At which biaxial strain in the (010) plane does the mean nearest-neighbour distance of Au2PbP2 (Cmcm) come to 2.412 Å, within 0.001 Å? We answer this with calculations using PBE in the unnamed plane-wave code. We restrict the calculations to the settings -1.5, -0.75, 0, +0.75 and +1.5 %, since the setup admits no others.

At 0 %, the first calculation yields 2.424 Å. So far the value is too high. We know that stretching a crystal usually moves its atoms apart. The next run therefore uses −1.5 % and returns 2.412 Å. That meets the tolerance, so no further run is needed.